Target: a minimum direct gap of 1.608 eV for MgZnSe2 (R3m), within 0.008 eV. The setting to vary is the biaxial strain in the (0001) plane. All runs use LDA in GPAW 26.7.0. Only -0.75, 0, +0.75 and +1.5 % can be used. Other settings are not available for runs.

The opening run uses +1.5 %. It yields 1.435 eV. Run one sat at the edge of the available settings. It came out too low. The remaining candidates all lie on one side. Next is 0 %. Its value is 1.591 eV. Right direction, too small a step. The search continues at −0.75 %. It gives 1.612 eV. The result meets the target of 1.608 eV within the tolerance. The search stops after three runs. Interpolation between the runs puts exactly 1.608 eV at about −0.607 %.